Minimum direct gap across crystals of space group P-43m that contain tellurium: search for a target value

This search goes through 8 crystals of space group P-43m that contain tellurium, calculating the minimum direct gap of each in turn with PBE0 in VASP 6.6.1, until one reaches 3.032 eV within 0.060 eV. Structures used here were relaxed beforehand with PBE.

The table below lists the mean atomic mass of each candidate, which is already known.

| candidate | mean atomic mass (u) |
|---|---|
| SrLi3ScTe4 | 73.8 |
| Zn4TeSe3 | 78.3 |
| Cd4TeSe3 | 101.8 |
| SrLi3GaTe4 | 76.5 |
| SrLi3InTe4 | 81.5 |
| Mg4TeSe3 | 57.7 |
| SrLi3AlTe4 | 71.8 |
| Hg4TeSe3 | 145.9 |

The choice is guided by earlier results for crystals of space group P-43m that contain tellurium: where the mean atomic mass is higher, the minimum direct gap is mostly smaller.

For SrLi3GaTe4, the first candidate, the minimum direct gap is 2.197 eV. With the value too low, Mg4TeSe3 is tried next for its lower mean atomic mass of 57.7 u. Result: 3.687 eV. Drawing a straight line through the last two points suggests a mean atomic mass of roughly 66.0 u, so SrLi3AlTe4 (71.8 u) is next. It gives 2.922 eV. No untried candidate has a mean atomic mass between 57.7 u and 71.8 u, which is where the results so far and the search rule place the wanted crystal. The search therefore stops here. Of all results, the one for SrLi3AlTe4 came closest, with 2.922 eV.